The task is to find a biaxial strain in the (0001) plane for LiTaO3 (R3c). At that biaxial strain in the (0001) plane, the volume per atom should be 10.91 Å³, within 0.02 Å³. Calculations with PBE in VASP 6.6.1 answer this. The settings at which a calculation may be performed are restricted to -1, -0.5, 0, +0.5 and +1 %.

The first run is at 0 %. It gives 10.84 Å³.

So far the result was too low. It is known that stretching a crystal usually gives it more volume. That pointed to +0.5 % as the next setting. The run gave 10.92 Å³.

The target is 10.91 Å³, and this is within the tolerance. We stop here.